At which biaxial strain in the (001) plane does the volume per atom of LuTaO4 (P2/c) reach 12.37 Å³, within 0.05 Å³? We answer this with PET-OMAD-S calculations in UPET. The available settings are -3, -1.5, 0, +1.5 and +3 %. Runs at any other setting are not possible.

At 0 %, the first run gives 12.46 Å³. With the value too high, and knowing that stretching a crystal usually gives it more volume, we choose -1.5 %. This run gives 12.22 Å³. So none of the available settings works. The results for the neighbours -1.5 % and 0 % enclose 12.37 Å³, yet both lie outside the tolerance. The nearer one is 0 %, with 12.46 Å³. A straight line through both results reaches 12.37 Å³ near -0.6 %.